We run GPAW with PBEsol on Ga2CdS4 (spinel) and change the strain along [001] under uniaxial stress until the volume per atom lands on 19.93 Å³, within 0.01 Å³. Here the calculations cover -2.4, -1.2, 0, +1.2 and +2.4 % and no other settings.

Our first try is at -2.4 %, and it comes out at 19.89 Å³. Right now we are too low. Here the physics helps: stretching a crystal usually gives it more volume. That points us to 0 %, which gives 19.96 Å³. A straight line through our last two results says about -1.0 %. We pick -1.2 %, the setting nearest to it, and get 19.93 Å³. We are within the tolerance now, so we can stop. In total it takes three runs.